Target: mean nearest-neighbour distance of MgZn3S4 (P3m1) equal to 2.3462 Å within 0.0008 Å, varying biaxial strain in the (0001) plane. Method PBEsol, code VASP. Only 0, +1, +2 and +3 % can be run, and nothing in between.

At 0 % the result is 2.3342 Å.
The last value is too low, and stretching a crystal usually moves its atoms apart. The next setting is therefore +2 %, with a result of 2.3457 Å.
That is close enough to 2.3462 Å to be within the tolerance, so no further runs are needed.